Runs with MS1 in VASP 6.6.1 are used to find the biaxial strain in the (11-20) plane at which BaSi2 (CdI2 type) reaches a strain normal to the plane of -0.58 %. A deviation of up to 0.06 % is accepted. The settings available for runs are -1.5, -0.75, +0.75 and +1.5 %, and no others.

First run: at -1.5 %, the value is 0.68 %. The value so far is too high. We know that a crystal that is stretched in a plane usually gets thinner across it. This points to -0.75 % as the next setting. It gives 0.32 %.

The direction was right, the step too short. So we continue to +0.75 %. The result is -0.30 %. The last two runs, joined by a straight line, hit the target near +1.43 %. The closest available setting is +1.5 %, which gives -0.59 %. This is within the tolerance of the target, -0.58 %. The search ends here, after four runs.

The table below lists all runs in the order they were made.

| strain (%) | normal strain (%) |
|---|---|
| -1.5 | 0.68 |
| -0.75 | 0.32 |
| 0.75 | -0.30 |
| 1.5 | -0.59 |